We are looking for a density of states near the Fermi level of 0.934 states/eV per atom, within 0.020 states/eV per atom, among 9 films that contain molybdenum. The density of states near the Fermi level is calculated for one crystal at a time, with PBE in VASP 6.6.1.

For each candidate, the mean nearest-neighbour distance is known from earlier calculations and is shown in the table.

```
candidate,crystal structure,film,mean nearest-neighbour distance (Å)
CoNiMoSi6(100),I4mm,3.6 Å,2.32
Mo2N(10-10),P6_3/mmc,5.0 Å,2.09
NiMoSi(110),half-Heusler,4.0 Å,2.35
Mo2AsP(010),Pmc2_1,19.2 Å,2.46
NbMo(010),–,"9 Å, Mo at the surface",2.73
IrMo(110),Pmma,5.9 Å,2.57
VNi4Mo(100),C2/m,4.2 Å,2.45
WMo6(110),C2/m,8.7 Å,2.61
Co2MoB4(100),Immm,7.6 Å,1.92
```

This trend holds for films that contain molybdenum in earlier results: a larger mean nearest-neighbour distance mostly comes with a higher density of states near the Fermi level. It helps us decide which candidate to try. First up is NbMo(010), with a result of 0.959 states/eV per atom. Too high a result points to a smaller mean nearest-neighbour distance, and WMo6(110), at 2.61 Å, is calculated next, yielding 0.944 states/eV per atom. This crystal fits the target, and the search is done.